### Worked exercise: setting the mean nearest-neighbour distance of Mg2Ge (antifluorite) through the pressure

The exercise asked at which pressure the mean nearest-neighbour distance of Mg2Ge (antifluorite) reached 2.733 Å, within 0.001 Å. Calculations with PET-MAD-S 1.6 in UPET were used to answer it. Runs could be carried out only at 0, 0.5, 1 and 1.5 GPa, so the search was restricted to these settings.

Starting at 0.5 GPa, we found 2.749 Å. The result so far was too high. Since pressure usually brings the atoms closer together, the next run used 1 GPa, which gave 2.741 Å.

A straight line through the last two runs reached the target at about 1.50 GPa. The nearest available setting was 1.5 GPa, which gave 2.733 Å. The result was close enough to 2.733 Å, within the tolerance, and the search stopped here.